A crystal with a chosen maximum zone-centre phonon frequency without LO shift from among crystals that contain bismuth

We search 15 crystals that contain bismuth for one with a maximum zone-centre phonon frequency without LO shift of 400.57 cm⁻¹ (to within 20.00 cm⁻¹), calculating candidates one by one with SevenNet-l3i5 in SevenNet 0.13.0. Earlier calculations provide the following volumes per atom for the candidates.

| candidate | volume per atom (Å³) |
|---|---|
| YGaRu3Bi (P-6m2) | 19.217 |
| KBiO3 (R-3c) | 15.502 |
| NaBiTeO (P4/nmm) | 22.893 |
| SnPbBi2O6 (Pmm2) | 17.427 |
| Mn2Cu2BiAs (P4mm) | 16.762 |
| Bi2SeCl2O (P-4m2) | 23.575 |
| ScAlGaBiO6 (R3) | 11.185 |
| GaBiO3 (R-3c) | 12.015 |
| BiSbN2Cl2 (Cmmm) | 19.494 |
| In5BiSb4 (R3m) | 37.408 |
| LaSc2BiO6 (I-42m) | 13.414 |
| GaBiTeO6 (P312) | 13.274 |
| GaBiO3 (C2/m) | 13.817 |
| Bi2TeC (Cm) | 24.959 |
| SrCuBiO3 (Cmcm) | 16.168 |

Among crystals that contain bismuth, a larger volume per atom has mostly gone with a lower maximum zone-centre phonon frequency without LO shift in earlier results. We use this to pick candidates.

1. Starting with LaSc2BiO6, we obtain a maximum zone-centre phonon frequency without LO shift of 695.83 cm⁻¹.
2. The result is above the target. Next is NaBiTeO, with a larger volume per atom of 22.893 Å³, giving 397.52 cm⁻¹.

With this result the crystal meets the target of 400.57 cm⁻¹, and we stop after two runs.